### A crystal with a target substitution energy from a set of point defects in crystals that contain vanadium

Target: a substitution energy of 6.592 eV, within 0.100 eV, among 8 point defects in crystals that contain vanadium. Each candidate is calculated in turn with r2SCAN+D3(BJ)-ATM in the unnamed plane-wave code.

The table lists the change in volume per atom of the candidates, taken from earlier calculations.

| candidate | crystal structure | defect | change in volume (%) |
|---|---|---|---|
| BiVO4 | I4_1/amd | S-doped, cell of 36 atoms | 3.77 |
| Na3VO4 | I-42m | Zr-doped, cell of 32 atoms | 3.53 |
| V3Ge | Pm-3n | Ga-doped, cell of 32 atoms | 0.16 |
| Sr3V2O8 | R-3m | Lu-doped, cell of 26 atoms | -2.42 |
| LaVO4 | P2_1/c | Ta-doped, cell of 24 atoms | 1.78 |
| VCu3S4 | P-43m | Mo-doped, cell of 32 atoms | 0.94 |
| V2AlC | P6_3/mmc | B-doped, cell of 32 atoms | 0.58 |
| ScVO4 | I4_1/a | Bi-doped, cell of 24 atoms | 4.04 |

Earlier results for point defects in crystals that contain vanadium show that those with a larger change in volume per atom mostly have a higher substitution energy, which guides the choice. First, Mo-doped VCu3S4 is calculated: 2.227 eV. The result is too low. Next is S-doped BiVO4, whose change in volume per atom is larger (3.77 %), giving 3.132 eV. This is too low, so a crystal with a larger change in volume per atom is next: Bi-doped ScVO4, at 4.04 %. It gives 6.582 eV. Bi-doped ScVO4 meets the target with 6.582 eV, after three runs.